Search over biaxial strain in the (010) plane for a specified mean nearest-neighbour distance of Ta3Al5 (Pmmm)

The question is at which biaxial strain in the (010) plane the mean nearest-neighbour distance of Ta3Al5 (Pmmm) reaches 2.765 Å, within 0.003 Å. Calculations with MACE-MPA-0 in MACE 0.3.16 are used to answer it. The accessible settings are limited to -1.2, 0, +1.2 and +2.4 %, and the answer is therefore confined to these values.

The series began at 0 %, with a result of 2.745 Å. Given that stretching a crystal usually moves its atoms apart, a value that is too low indicates on which side the next setting should lie. Accordingly, +2.4 % was chosen and gave 2.777 Å. A straight line through the last two runs reaches the target at about +1.5 %. The nearest available setting, +1.2 %, gave 2.764 Å. The target is thus met within the tolerance, and the search concludes.